## Finding the pressure that gives CdO (rock salt) a chosen elastic constant C12

The goal is the pressure at which CdO (rock salt) has an elastic constant C12 of 127.44 GPa, to within 1.00 GPa. Each run uses PBEsol in VASP. The available settings are 0, 2, 4, 6 and 8 GPa. No others can be computed.

The first setting tried is 0 GPa. It yields 110.45 GPa. The result is too low, and the first run sat at the edge of the range. So only one direction is left. Running 2 GPa gives 116.35 GPa. A linear estimate from the last two points gives about 5.8 GPa. We run the closest available setting, 6 GPa, and get 127.64 GPa. The target is 127.44 GPa, and this result lies within the tolerance. We stop here.